At which biaxial strain in the (010) plane does the strain normal to the plane of YScN2 (C2) come to −0.44 %, within 0.09 %? Calculations with MACE-MPA-0+D3(BJ), performed in MACE, are used to answer this. Calculations are available only at the following settings: -2, -1, +1 and +2 %.

The first run, at −2 %, gives 1.00 %. At this stage the result is too high. It is known that a crystal that is stretched in a plane usually gets thinner across it. The search therefore moves to +1 %, where the value is −0.46 %. The result is close enough to the target, and the search stops after two runs. An interpolation between the runs places the exact value of −0.44 % at approximately +0.96 %.